At what pressure is the change in volume per atom of NbMoN2 (P-6m2) -1.99 %, to within 0.10 %? We find out with PBEsol calculations in the unnamed plane-wave code. Runs are possible only at 2.5, 5, 7.5 and 10 GPa.

The first try uses 10 GPa and yields -2.64 %. The opening run takes an extreme setting. Its value comes out too low, so only the settings on one side stay in play. Next is 5 GPa, which gives -1.36 %. A straight line through the last two results puts the target at roughly 7.5 GPa. At 7.5 GPa, the nearest setting available, the value is -2.01 %. The result is close enough to the target of -1.99 %. The search stops here.